We are looking among 9 crystals that contain gold for one with a density of states near the Fermi level of 0.32 states/eV per atom, give or take 0.02 states/eV per atom. Each candidate is calculated separately with PBE+D3(BJ) in Quantum ESPRESSO 7.5. Structure relaxation was done first, with PBE, and the values here build on those structures.

For all candidates the mean atomic mass is known in advance:

```
candidate     structure  mean atomic mass (u)
Na4Tl3Au          P-4m2                112.76
Au5Sb               R32                184.44
CdAuSb     half-Heusler                143.71
CuAu5               R32                174.73
K5AuSeC             R3m                 60.43
K2AlAuI6         P4/mmm                106.35
K5AuCO              R3m                 52.56
In3Au7               C2                172.32
K5AuCS              R3m                 54.57
```

Earlier results for crystals that contain gold show that those with a higher mean atomic mass mostly have a lower density of states near the Fermi level. We use this to choose the next candidate. The first calculation, for In3Au7, gives a density of states near the Fermi level of 0.28 states/eV per atom. That is too low, so the next pick has a lower mean atomic mass: CdAuSb, at 143.71 u. It gives 0.31 states/eV per atom. This is the crystal we were after, found after two runs.